**Setting the volume per atom of SrSe (rock salt) by adjusting the pressure**

Using CHGNet 0.3.0+D3(BJ) in the chgnet package, we look for the pressure that brings the volume per atom of SrSe (rock salt) to 28.798 Å³, within 0.100 Å³. We can run calculations at 0, 1, 2 and 4 GPa and at no other settings.

We start at 0 GPa, which gives 30.143 Å³.

The value so far is too high. Since pressure lowers the volume per atom, the next run moves to 2 GPa, which gives 28.810 Å³.

The result lies within the tolerance, which ends the search after two runs.